Selecting from crystals of space group Cmc2_1 by band gap

The search covers 11 crystals of space group Cmc2_1, and ends when a candidate with a band gap of 2.42 eV, within 0.20 eV, is found. Each HSE06 calculation is done in the unnamed code.

Previously calculated values of the volume per atom are as follows for each candidate.

| candidate | volume per atom (Å³) |
|---|---|
| Sr2MgSb2 | 34.20 |
| Ge2Sb2O | 26.20 |
| ZrHf2AlN | 16.91 |
| MoP2 | 14.39 |
| Mg2CdSeS2 | 24.68 |
| LaTaO4 | 13.69 |
| WP2 | 14.53 |
| NbBiO4 | 13.97 |
| Ti2N2O | 16.20 |
| MgZrTiO5 | 12.33 |
| Ga3PN2 | 13.86 |

The choice is guided by earlier results for crystals of space group Cmc2_1: in these, the band gap is mostly smaller where the volume per atom is larger.

The first calculation, for MoP2, gives a band gap of 0.00 eV.

The value is below the target. The next candidate has a smaller volume per atom: LaTaO4, at 13.69 Å³, which gives 5.05 eV.

As the result is too high, the search moves to a larger volume per atom, choosing NbBiO4 (13.97 Å³). This gives 3.74 eV.

The search ended without a match. Going by the results so far and the rule that guided the search, the wanted crystal should have a volume per atom between 13.97 Å³ and 14.39 Å³, but none of the untried candidates falls within that range. The closest result was that of NbBiO4, at 3.74 eV.